**Finding one of the crystals that contain mercury with the wanted effective electron mass**

We have been working through 10 crystals that contain mercury to find one with an effective electron mass of 0.124 mₑ, within 0.007 mₑ, by calculating the effective electron mass of each candidate in turn with PBEsol in VASP 6.6.1.

The table below lists the band gap of the candidates, taken from calculations carried out earlier.

| candidate | structure | band gap (eV) |
|---|---|---|
| Zn3HgTe4 | Cm | 0.6 |
| AlHgNO | Pmma | 1.9 |
| Zn3HgS4 | Cm | 1.1 |
| Zn3HgSe4 | Cm | 0.5 |
| Ag2HgI4 | P-42m | 1.0 |
| Zn6BeHgS8 | P3m1 | 1.2 |
| Mg3HgS4 | P-4m2 | 1.8 |
| Mg4HgTe5 | R3m | 0.8 |
| ZnCd3HgTe5 | P1 | 0.4 |
| Na2HgSnSe3S | Cm | 0.3 |

Since earlier work on crystals that contain mercury found that a larger band gap usually accompanies a larger effective electron mass, the candidates were chosen with this in mind.

The first candidate was Mg4HgTe5, whose effective electron mass came out as 0.094 mₑ.

That was lower than wanted, so the search continued with Zn3HgS4, which has a larger band gap at 1.1 eV. Its result was 0.129 mₑ.

The search therefore stopped with this crystal as the one being looked for.